Which biaxial strain in the (0001) plane gives AlN (wurtzite) a maximum zone-centre phonon frequency without LO shift of 727.93 cm⁻¹, within 1.00 cm⁻¹? Runs with PBEsol in VASP 6.6.1 settle it. Calculations are limited to the settings -2.25, -1.5, -0.75 and 0 %.

Starting point: 0 %, giving 715.28 cm⁻¹.

With the starting setting at one end of the range giving too low a value, all remaining candidates lie on one side. Running −1.5 % gives 728.31 cm⁻¹. That meets the target 727.93 cm⁻¹ within the tolerance. Search complete after two runs.